This workflow searches for the biaxial strain in the (001) plane that brings the volume per atom of MgO2 (Pa-3) to 9.04 Å³ (tolerance 0.03 Å³). Each run is an HSE06 calculation in the unnamed code. Only the settings -4.5, -3, -1.5 and 0 % are available for runs in this workflow.

Starting at 0 % gives a value of 9.41 Å³. At this point the result is too high. It is known that stretching a crystal usually gives it more volume, so the search moves to -3 %, obtaining 9.03 Å³. This lies within the tolerance, so the search ends. Interpolated between runs, the exact value of 9.04 Å³ corresponds to about -2.92 %.